There are 13 crystals of four elements to choose from. We want one whose volume per atom is 23.349 Å³, to within 0.800 Å³. The volume per atom is calculated for each candidate in turn, with VASP 6.6.1 at the PBEsol level. The table below gives the known mean atomic mass of each candidate.

| candidate | mean atomic mass (u) |
|---|---|
| Nb2MoCN2 (P-6m2) | 54 |
| LaCoAgSi2 (I-4m2) | 72 |
| Zr4HfAlN6 (Pm) | 55 |
| SiGe4Sn8Pb3 (P3m1) | 118 |
| Cs2SnBr3Cl3 (Fmm2) | 81 |
| EuPbTeSe (R3m) | 141 |
| CuAg2PS4 (I-4) | 55 |
| Sr2TiTaO6 (Fm-3m) | 50 |
| InCuSn2P4 (I-4) | 67 |
| SiGe3Sn3C (P3m1) | 77 |
| ZrHgSeO2 (P4/mmm) | 81 |
| TiVCu3Pb3 (P4mm) | 114 |
| Mg3GaInO6 (R3m) | 32 |

For crystals of four elements, earlier results link mean atomic mass and volume per atom. A higher mean atomic mass usually means a larger volume per atom. The choice follows that link. The search begins with Mg3GaInO6, which gives 11.805 Å³. The result is below the target. The next candidate should have a higher mean atomic mass. We take SiGe3Sn3C, whose mean atomic mass is 77 u, and get 23.546 Å³. This crystal matches the target within the tolerance. The search is done.